Which of 10 crystals of three elements has a maximum zone-centre phonon frequency without LO shift of 485.5 cm⁻¹, within 30.0 cm⁻¹? Maximum zone-centre phonon frequency without LO shift is calculated one candidate at a time with MACE-MPA-0 in MACE 0.3.16.

The mean nearest-neighbour distance of each candidate is known from earlier calculations.

```
candidate  structure  mean nearest-neighbour distance (Å)
Al2NiCu         P4mm                                2.476
TiNb2N3        P-3m1                                2.169
MnNi5Pt2        Cmmm                                2.591
InB3N4         P-43m                                1.716
BaZrTe3     P6_3/mmc                                3.111
TaMoN         P4/nmm                                2.154
HfWO5             Pm                                1.934
AlAuTe2        P-3m1                                2.914
Fe3Co2Ni7       Pmmm                                2.491
Cr3InN         Pm-3m                                2.128
```

Earlier results for crystals of three elements show that those with a larger mean nearest-neighbour distance mostly have a lower maximum zone-centre phonon frequency without LO shift. This guides the choice.

First candidate: AlAuTe2, maximum zone-centre phonon frequency without LO shift 194.8 cm⁻¹. The result is too low, so Al2NiCu follows, its mean nearest-neighbour distance smaller at 2.476 Å. Result 327.9 cm⁻¹. By a straight line through the last two points, the target lies near 1.957 Å in mean nearest-neighbour distance. HfWO5 (1.934 Å) is nearest and gives 836.2 cm⁻¹. The last two results, joined by a straight line, reach the target at a mean nearest-neighbour distance of approximately 2.308 Å. The next candidate is therefore TiNb2N3 (2.169 Å), giving 531.5 cm⁻¹. For the wanted crystal, the search rule and the results so far give a mean nearest-neighbour distance between 2.169 Å and 2.476 Å. All untried candidates lie outside this range, so the search ends without a match. TiNb2N3 came closest, at 531.5 cm⁻¹.